For Rb4VS4 (P-43m), I searched for the biaxial strain in the (110) plane that gives a mean nearest-neighbour distance of 2.723 Å within 0.001 Å, using MACE-MPA-0 in MACE. There are no runs outside -2, -1, 0, +1 and +2 %, so intermediate settings cannot be checked.

A first run at 0 % yields 2.725 Å. Current result: too high. Stretching a crystal usually moves its atoms apart, so the correction points one way, and −2 % is the next run. It gives 2.715 Å.

The target is bracketed by −2 % and 0 %. At −1 %, between the two, the result is 2.723 Å. This meets the target within the tolerance. Total: three runs.